Identification of a crystal with a specified volume per atom among crystals of space group P-4m2

This search concerns 16 crystals of space group P-4m2, of which one with a volume per atom within 1.0 Å³ of 11.1 Å³ is to be found. Each candidate is evaluated separately in VASP 6.6.1 with PBE. The mean atomic mass of each candidate is already known and is listed below.

| candidate | mean atomic mass (u) |
|---|---|
| GaInSb2 | 107 |
| Cs2Ge2Br3Cl3 | 76 |
| HfTi2WO8 | 49 |
| GaIn2BP4 | 54 |
| HfSnO4 | 60 |
| TaW7 | 183 |
| Ba3Sr2Bi3 | 152 |
| Hf2CoPt3Si4 | 111 |
| NbV5Sn2 | 73 |
| Al3Sb2As | 67 |
| TiAl2GaSb2As2 | 71 |
| RbScCuN2 | 44 |
| Mn3SnN | 60 |
| SnPb3 | 185 |
| SnC3 | 39 |
| La3YAl8 | 60 |

Earlier results for crystals of space group P-4m2 show that those with a higher mean atomic mass mostly have a larger volume per atom. This is used to guide the choice of candidates.

GaInSb2 was calculated first and yielded 33.2 Å³.

As the last result is too high, SnC3, with a lower mean atomic mass (39 u), was calculated next and gave 10.4 Å³.

The result lies within the tolerance, and the crystal is taken as the one that was looked for.